Here we're looking for the strain along [100] under uniaxial stress that gives MgZnO2 (Pmc2_1) a uniaxial stress of 1.5 GPa, within 0.2 GPa. The calculations are done with rigid-ion Morse in LAMMPS. We can only run it at -2, -1, +1 and +2 %, so those are the settings to pick from.

The first run, at -2 %, gives -2.0 GPa. The value so far is too low, and we know that more stretching needs more tensile stress. That points us to -1 %, which gives -0.9 GPa.

From a straight line through the last two runs, the target should be around +1.2 %. We run at +1 %, the nearest available setting, and get 0.9 GPa. If you draw a straight line through the last two points, it reaches the target near +1.7 %. So we go to +2 %, the closest available, and get 1.6 GPa. So we're within the tolerance, and that ends the search.